At what biaxial strain in the (001) plane does the volume per atom of NbW6 (C2/m) reach 16.749 Å³, to within 0.030 Å³? Calculations with PBE in VASP 6.6.1 answer the question. Only certain settings are open to the calculations here, namely 0, +1, +2 and +3 %.

A first calculation at 0 % comes out at 16.373 Å³. So far the value is too low. Since stretching a crystal usually gives it more volume, the next setting to try is +1 %, which gives 16.564 Å³.

On a straight line through the last two points, the target falls at about +2.0 %. The closest setting we can use is +2 %, and it yields 16.766 Å³. That is within the tolerance, so the search stops here.